Calculations with PET-OMat-S, run in UPET, were used to find the biaxial strain in the (001) plane that brings the volume per atom of Be2GeSnAs4 (I-4) to 22.05 Å³, allowing a deviation of 0.04 Å³. Calculations for this entry are available only at -1, 0, +1 and +2 %.

At 0 %, the starting point, the calculation yields 21.56 Å³.

So far the result is too low. It is known that stretching a crystal usually gives it more volume, so +2 % is the natural next step, and it gives 22.06 Å³. The target of 22.05 Å³ is met at +2 %, where the value is 22.06 Å³, after two runs in total.